To find which of 10 crystals of space group Fm-3m has a density of 6.053 g/cm³ within 0.400 g/cm³, calculations with LDA in VASP 6.6.1 were carried out candidate by candidate.

The mean atomic mass of each candidate is already known and is listed below.

```
candidate  mean atomic mass (u)
KW3                       147.7
BaCaHf2O6                  63.0
Cs2TlFeF6                  64.0
BaCaTi2O6                  36.9
Ba2SbPS6                   62.0
Ba2NbBiO6                  67.3
Sr2LaTiO6                  45.8
HgGeH6                     34.9
LiPt7                     171.6
Tl2TeCl6                   83.2
```

Among crystals of space group Fm-3m, a higher mean atomic mass has been found in earlier results to go mostly with a higher density, and the choice of candidates was guided accordingly.

A value of 14.563 g/cm³ was obtained for the first candidate, KW3. This result is too high, so a candidate with a lower mean atomic mass was taken next: Cs2TlFeF6, with a mean atomic mass of 64.0 u. It gave 5.888 g/cm³. This crystal is thus the one that was looked for, and no further candidates were calculated.